This report tracks a search for the biaxial strain in the (0001) plane that brings the maximum zone-centre phonon frequency without LO shift of SiGe (P3m1) to 499.9 cm⁻¹ within 1.0 cm⁻¹, using Tersoff in LAMMPS. The available settings are limited to -0.8, 0, +0.8 and +1.6 %.

The first run, at 0 %, gives 506.6 cm⁻¹.

Too high. One point gives no direction, so the second run is at +0.8 %, giving 499.3 cm⁻¹. The target, 499.9 cm⁻¹, is met within tolerance. Search complete.